The question is which of 10 crystals that contain carbon has a density of 4.4 g/cm³, to within 0.3 g/cm³. Candidates are calculated one after the other with MS2 in VASP 6.6.1. The table below lists the candidates together with their mean atomic mass, which is already known.

| candidate | structure | mean atomic mass (u) |
|---|---|---|
| Si3Ge4C | P3m1 | 48.3 |
| ZrNbWC3 | P3m1 | 67.3 |
| TiNbGeC | R3m | 56.4 |
| Ge5Sn2C | P3m1 | 76.6 |
| TiTa3C4 | Cmmm | 79.8 |
| NbC | NiAs type | 52.5 |
| Ta3WC4 | Pm-3m | 96.8 |
| HfNbWC3 | P3m1 | 81.9 |
| TiNbWC3 | P3m1 | 60.1 |
| TiW2Si2C5 | R3m | 53.2 |

For crystals that contain carbon, those with a higher mean atomic mass have mostly shown a higher density in earlier results. The choice of the next candidate follows this pattern. The first candidate is Ge5Sn2C. Its density comes out as 5.7 g/cm³. This result is too high. A crystal with a lower mean atomic mass is taken next. This is TiNbWC3, with a mean atomic mass of 60.1 u, and it gives 9.5 g/cm³. For TiNbWC3, the value moved the wrong way. The mean atomic mass alone does not determine the result. Further candidates are examined. Since the result is too high, a candidate with a lower mean atomic mass is chosen. Si3Ge4C has a mean atomic mass of 48.3 u and gives 4.2 g/cm³. This is the crystal that was looked for. No further candidate needs to be examined.